Runs with PBEsol in the unnamed plane-wave code were carried out on KSrCO3F (P-6m2) to find the strain along [0001] under uniaxial stress that gives a mean nearest-neighbour distance of 1.8372 Å, within 0.0010 Å. Only the settings -0.75, 0, +0.75 and +1.5 % are available for the runs.

A first run was made at +0.75 %, giving 1.8309 Å. With the value so far being too low, the search is moved towards +1.5 %, because stretching a crystal usually moves its atoms apart. This run gives 1.8377 Å. As the target is reached within the tolerance, the search is stopped. Two runs were made in all.